Among 11 crystals that contain lithium, a crystal with a density of 3.43 g/cm³ ± 0.20 g/cm³ is sought. Candidates are calculated one by one with PBEsol in GPAW.

For all candidates the mean atomic mass is available in advance, as listed below.

| candidate | structure | mean atomic mass (u) |
|---|---|---|
| LiGa2CuS4 | Ama2 | 42 |
| Li2CdSnPb2 | R3m | 110 |
| Li3Sb | P6_3/mmc | 36 |
| LiZnFe2As2 | P4mm | 56 |
| LiC | P6_3/mmc | 9 |
| LiAg | CsCl type | 57 |
| LiInPI | R3m | 70 |
| LiAl2Cu | P-3m1 | 31 |
| Li2CdPd | Heusler | 58 |
| LiAgPtSn | F-43m | 107 |
| LiAuSe | P6_3/mmc | 94 |

Trend for crystals that contain lithium from earlier results: higher mean atomic mass, mostly higher density. The search follows this trend.

The first candidate is LiAgPtSn. Its density comes out as 10.87 g/cm³. Above target, so the next choice is Li3Sb, with a lower mean atomic mass of 36 u. It yields 3.05 g/cm³. A straight line through the last two results puts the target at a mean atomic mass of about 39 u. Of the remaining candidates, LiGa2CuS4 comes nearest (42 u). It gives 3.67 g/cm³. The closest result was that of LiGa2CuS4, 3.67 g/cm³. By the computed values and the search rule, the wanted mean atomic mass lies between 36 u and 42 u. The list of untried candidates contains none in this range, and the search ends here without a match.